Which strain along [110] under uniaxial stress brings the density of NiAu3 (Cu3Au type) to 17.456 g/cm³, give or take 0.006 g/cm³? The answer comes from PBEsol calculations in VASP. No values are stored for settings other than -1.5, 0, +1.5 and +3 %.

Starting at +1.5 % gives a value of 17.486 g/cm³.

So far the result is too high, and stretching a crystal usually lowers its density. This points to +3 % as the next setting. It gives 17.455 g/cm³.

Since this lies within the tolerance of the target, no further runs are needed.